This section searches 13 crystals of four elements for a crystal with a band gap of 4.750 eV, allowing a deviation of 0.200 eV. Calculations with revTPSS in VASP are carried out for one candidate after another. The atomic positions and cell shapes were optimized in advance with another method, PBE.

The following table gives the known mean atomic mass of every candidate.

| candidate | mean atomic mass (u) |
|---|---|
| LuYAl2O6 (I-42m) | 41.4 |
| Ti2PdPtSi2 (Pmn2_1) | 75.6 |
| Zn3Cd2Se2S3 (R3m) | 67.5 |
| VInSi2S2 (P4mm) | 47.7 |
| Sr4ScNbSe8 (C2/m) | 80.0 |
| YScSi2O7 (C2/m) | 27.5 |
| GaIn2As2P (I-4m2) | 80.0 |
| AlFeBi2O6 (R3) | 59.7 |
| TaAlSi2O8 (I-4m2) | 32.7 |
| Ba2TaBiO6 (C2/m) | 76.1 |
| LuTaN2F2 (P-4m2) | 70.3 |
| YScAl2O6 (P-3m1) | 28.4 |
| Ti2Co2SiGe (Pmn2_1) | 52.4 |

Among crystals of four elements, a higher mean atomic mass has mostly gone with a smaller band gap in earlier results, and the search makes use of this.

The search begins with Sr4ScNbSe8, and the calculation gives 0.000 eV.

This is too low, so the next candidate should have a lower mean atomic mass: YScAl2O6, with 28.4 u. It gives 3.784 eV.

The result lies below the target, so the search turns to YScSi2O7, whose mean atomic mass of 27.5 u is lower. Its calculated value is 4.753 eV.

Since this result is within the tolerance of the target value, the search among the candidates is complete.